**Screening of crystals that contain cadmium for a chosen minimum direct gap**

This search looks through 11 crystals that contain cadmium for a minimum direct gap of 0.590 eV, within 0.100 eV. I ran PBEsol calculations in FLEUR MaX-R8.1 for one candidate after another. The crystal structures were relaxed beforehand with HSE06.

For every candidate, the mean atomic mass was known beforehand. It is listed below.

| candidate | structure | mean atomic mass (u) |
|---|---|---|
| BeCdSi2As4 | I-4 | 59.66 |
| La2CdSiO6 | R-3 | 51.43 |
| CdTe | wurtzite | 120.00 |
| CdGeP2 | I-42d | 61.75 |
| CdSnO3 | R-3 | 55.82 |
| Cd2SiSnP4 | I-4 | 61.94 |
| Sc2CdO4 | R3m | 38.05 |
| Ba4CdO5 | I4/m | 74.17 |
| CdS | P4_2/mnm | 72.23 |
| Lu2CdSiO6 | R-3 | 58.64 |
| ScCdPS | R3m | 55.10 |

For crystals that contain cadmium, earlier results show that a higher mean atomic mass mostly goes with a smaller minimum direct gap, and I choose the next candidate on that basis.

Starting candidate: Ba4CdO5, result 2.079 eV. The result is above the target. Next came CdTe, with a higher mean atomic mass of 120.00 u, which gave 0.584 eV. This is the crystal the search was meant to find, and no further candidates need checking.